The band gap is to be calculated, candidate by candidate, for 11 crystals that contain gallium until one matches 2.58 eV within 0.08 eV. All runs use revPBE in FLEUR. The crystal structures were relaxed beforehand with PBE. The following table gives the known mean atomic mass of every candidate.

\begin{tabular}{lr}
\hline
candidate & mean atomic mass (u) \\
\hline
CaGaGeH (P3m1) & 46 \\
ScGaN2 (P3m1) & 36 \\
Al2GaInSb4 (P-4m2) & 91 \\
GaInCu2O4 (P-3m1) & 47 \\
GaNiCuAg (F-43m) & 75 \\
Ga2AsP (P-4m2) & 61 \\
GaAuTe2 (I4/mcm) & 130 \\
VGaC2 (P6\_3mc) & 36 \\
Ga2AsP (R3m) & 61 \\
GaNiCuPt (F-43m) & 97 \\
GaAlN2 (R3m) & 31 \\
\hline
\end{tabular}

For crystals that contain gallium, a smaller band gap has mostly been found together with a higher mean atomic mass, and the selection relies on this.

1. We start with GaNiCuPt, which gives 0.00 eV.
2. The result falls short of the target. We turn to ScGaN2, whose mean atomic mass is lower at 36 u, and obtain 2.11 eV.
3. This is too low, so a crystal with a lower mean atomic mass follows: GaAlN2, with 31 u. It gives 2.56 eV.

This is the crystal sought, and the search ends after three runs.